# The formation energy of crystals that contain calcium: finding a match to a target

The target is a formation energy of −2.6828 eV/atom, within 0.0900 eV/atom, among 11 crystals that contain calcium. Each candidate is calculated separately with PBEsol in VASP. Earlier calculations give the mean nearest-neighbour distance of each candidate:

| candidate | structure | mean nearest-neighbour distance (Å) |
|---|---|---|
| Ca3LaTaAl3O12 | Amm2 | 2.0023 |
| SrCaZr2O6 | P4/mmm | 2.2235 |
| CaMgO2 | P3m1 | 2.0440 |
| CaPbO2 | Pmma | 2.3087 |
| Ca2PbO4 | Pbam | 2.2305 |
| Ca2AsH3O6 | P-62m | 1.4571 |
| CaZnS2 | Pmmn | 2.5557 |
| Ca3Ag3As2P | P-62m | 2.7756 |
| CaMgScGe2 | Cmmm | 2.7361 |
| CaSnO3 | R-3 | 2.1075 |
| Ca2HfSnO6 | Fm-3m | 2.1859 |

Earlier results for crystals that contain calcium show that those with a larger mean nearest-neighbour distance mostly have a higher formation energy. This guides the choice.

1. For CaPbO2, the first candidate, the formation energy is −1.9960 eV/atom.
2. This is above the target. A candidate with a smaller mean nearest-neighbour distance should help, and Ca3LaTaAl3O12 has one, at 2.0023 Å. Its result is −3.0944 eV/atom.
3. Through the last two results, a straight line meets the target near a mean nearest-neighbour distance of 2.1171 Å. CaSnO3, with 2.1075 Å, is closest of those left and gives −2.3764 eV/atom.
4. By a straight line through the last two points, the target lies at a mean nearest-neighbour distance near 2.0626 Å. The closest candidate left, CaMgO2 at 2.0440 Å, yields −2.7142 eV/atom.

Being close enough to −2.6828 eV/atom, this crystal ends the search.